To find which of 8 crystals that contain germanium has a volume per atom of 15.8 Å³ within 0.3 Å³, calculations with TPSS in VASP were carried out candidate by candidate.

Known values of mean atomic mass for the candidates are given in the table.

```
candidate,structure,mean atomic mass (u)
Ti2NbGe6,C222,69.38
ScTaGe2O6,Fm-3m,46.72
K2GeSnSb2,P3m1,85.51
NiPd5Ge3,Amm2,89.85
Pd2SiGe,Pmc2_1,78.39
Ca2GeO4,I4/mmm,30.97
Ge3N4,I-43d,39.13
GeS,rock salt,52.34
```

Earlier results for crystals that contain germanium show that those with a higher mean atomic mass mostly have a larger volume per atom. This relation was used to guide the choice of candidates.

The calculation for ScTaGe2O6, taken first, gave 12.9 Å³. Too low a result led to the choice of a crystal with a higher mean atomic mass, namely Ti2NbGe6 (69.38 u), which yielded 15.9 Å³. The target is met by Ti2NbGe6, at 15.9 Å³.